We determine the strain along [110] under uniaxial stress at which Ba2ZrTiO6 (P4/mmm) has a uniaxial stress of −2.113 GPa. The tolerance is 0.400 GPa. Calculations use SevenNet-l3i5 as implemented in SevenNet. Calculations are available only at -1.6, -0.8, +0.8 and +1.6 %.

The initial setting is +1.6 %. It yields 3.616 GPa. The result to date is too high. The next step follows from the fact that more stretching needs more tensile stress. Setting −0.8 % gives −1.871 GPa. It matches −2.113 GPa within the tolerance. The search ends after two runs.